The aim here is to find the strain along [110] under uniaxial stress that gives InP (zinc blende) a mean nearest-neighbour distance of 2.5418 Å, within 0.0002 Å. All runs use Vashishta, in LAMMPS 22 Jul 2025. Values can be obtained at -2.4, -1.2, 0, +1.2 and +2.4 %, but not in between.

Starting at −2.4 %, the value is 2.5281 Å.

The result so far is too low. Since stretching a crystal usually moves its atoms apart, the next setting is 0 %. It gives 2.5411 Å.

The target is not yet reached, though the step went the right way. The next run at +2.4 % gives 2.5422 Å.

A straight line through the last two points crosses the target at about +1.5 %. The run at +1.2 %, the nearest setting, gives 2.5417 Å.

With this, the target is reached. Four runs were needed in total.

For reference, the runs are listed below in the order in which they were made.

\begin{tabular}{lr}
\hline
strain (\%) & mean nearest-neighbour distance (Å) \\
\hline
-2.4 & 2.5281 \\
0 & 2.5411 \\
2.4 & 2.5422 \\
1.2 & 2.5417 \\
\hline
\end{tabular}